Finding the strain along [0001] under uniaxial stress that gives In2Te3 (R-3m) a chosen transverse strain

The question is this. At which strain along [0001] under uniaxial stress does the transverse strain of In2Te3 (R-3m) reach 0.7 %, within 0.1 %? We answer it with calculations using rVV10 in the unnamed code. Not every setting can be computed. The runs are limited to -2.4, -1.2, +1.2 and +2.4 %.

A first calculation at +1.2 % gives -0.3 %. Here the result is too low. Since a crystal that is stretched in one direction usually shrinks across it, we can tell where to look rather than guess. The next run uses -2.4 %, and it yields 0.7 %. That value is near enough to the target, so we stop after two runs.